**Which of the crystals that contain lanthanum reaches the wanted mean nearest-neighbour distance**

We search 15 crystals that contain lanthanum for a mean nearest-neighbour distance of 3.43 Å within 0.04 Å, running PET-OMat-S in UPET for one candidate after another. The mean atomic mass of each candidate is already known:

```
candidate          structure  mean atomic mass (u)
LaIr2Si2              P4/nmm                 115.9
La2Al3In                Pmm2                  78.9
LaNdAl2Si2              Imm2                  65.5
NaLaSbI               P4/mmm                 102.6
LaTaPb2O6               C2/m                  83.0
LaMnCuGe2              I-4m2                  80.5
LaFeO3      cubic perovskite                  48.6
LaTl               CsCl type                 171.6
La3ScBr3               Pm-3m                 100.2
La2Hf2O7               Fd-3m                  67.9
LaInS3                  P3m1                  70.0
LaNiAsO               P4/nmm                  72.1
LaScH4                  R-3m                  31.3
LaFeO3                 P-3m1                  48.6
La7Ni3                P6_3mc                 114.8
```

Previous results for crystals that contain lanthanum show mean atomic mass and mean nearest-neighbour distance rising together in most cases, with a higher mean atomic mass usually paired with a larger mean nearest-neighbour distance. This guides the selection.

We start with La7Ni3. Its mean nearest-neighbour distance comes out as 2.90 Å.

Too low. The next candidate, LaTl, has a higher mean atomic mass of 171.6 u and gives 3.45 Å.

With this result, the sought crystal is found and the search is complete.